Using LDA in CP2K, I vary the biaxial strain in the (0001) plane until the mean nearest-neighbour distance of GaInSb2 (R3m) is 2.6805 Å to within 0.0020 Å. Runs are possible at -2, -1, 0, +1 and +2 % and at no other setting.

At 0 % the result is 2.6708 Å. The current value is too low, and stretching a crystal usually moves its atoms apart. That points me to +2 %, which came out at 2.6898 Å. The linear estimate from the last two runs is about +1.0 %. I used +1 %, the closest setting, and got 2.6802 Å. Good enough: the result is within tolerance, and I made three runs in total.